Searching films with (11-20) faces for a target ionisation energy

Goal of this workflow: among 9 films with (11-20) faces, find one whose ionisation energy is within 0.1 eV of 4.2 eV. The candidates are calculated one at a time in SIESTA at the vdW-DF-cx level. The geometries going into these calculations come from a prior relaxation with PBEsol. From earlier calculations, the band gap of every candidate is already known:

| candidate | crystal structure | film | band gap (eV) |
|---|---|---|---|
| Al3As2P(11-20) | P3m1 | 4.0 Å | 2.1 |
| SnC(11-20) | wurtzite | 3.5 Å, H-capped | 3.9 |
| Al2Ga3SbAs4(11-20) | R3m | 4.1 Å | 1.7 |
| Hf2TiSi3C6(11-20) | – | 10 Å, Ti at the surface | 0.5 |
| MgS2(11-20) | R-3m | 5.9 Å | 1.1 |
| AlInO3(11-20) | R3c | 5.2 Å | 1.7 |
| Al2AsP(11-20) | R3m | 11.8 Å | 1.1 |
| SnPbSeS(11-20) | R3m | 6.3 Å | 0.4 |
| MgZn2CdS4(11-20) | R3m | 3.9 Å | 3.1 |

For films with (11-20) faces, earlier calculations suggest that band gap and ionisation energy tend to rise together. The choice of the next candidate follows this trend.

The first candidate is MgS2(11-20), and its ionisation energy comes out at 4.7 eV. Too high, so we pick a candidate with a smaller band gap. SnPbSeS(11-20) has 0.4 eV and gives 4.2 eV. That matches 4.2 eV within the tolerance, so this crystal is the one, found after two runs.